Which biaxial strain in the (0001) plane gives SiGeSn2 (R3m) a density of 4.80 g/cm³, within 0.01 g/cm³? Runs with PBEsol in SIESTA settle the question. Calculations are available only at the following settings: 0, +1.2, +2.4 and +3.6 %.

The first run, at 0 %, gives 4.97 g/cm³. The value so far is too high. Since stretching a crystal usually lowers its density, the next run uses +1.2 %, which gives 4.88 g/cm³. A straight line through the last two runs reaches the target at about +2.3 %. The nearest available setting, +2.4 %, gives 4.80 g/cm³. The value falls inside the tolerance around the target, 4.80 g/cm³, and the search ends.

The runs appear in the table below in the order in which they were carried out.

| strain (%) | density (g/cm³) |
|---|---|
| 0 | 4.97 |
| 1.2 | 4.88 |
| 2.4 | 4.80 |